### Finding the shear strain between [010] and [001] at which ZrHf4S10 (C2/m) reaches a given band gap

At which shear strain between [010] and [001] does the band gap of ZrHf4S10 (C2/m) come to 2.024 eV, within 0.003 eV? This is found out here by a series of calculations with GLLB-SC, carried out in GPAW. A different method, r2SCAN+D3(BJ), had been used to relax the crystal structures before these calculations were made. It should be kept in mind that runs are possible at 0, +1.5, +3 and +4.5 % and at no other settings.

At +4.5 %, the first run gives 1.942 eV. The first run was made at an end of the range, and the value obtained was too low. Only the settings on one side therefore remain, so +1.5 % is tried next. It gives 2.017 eV.

The direction of the last step was correct, but a larger change is needed. The calculation is therefore repeated at 0 %, and 2.024 eV is found. The target is therefore met within the tolerance, and the search ends here after three runs.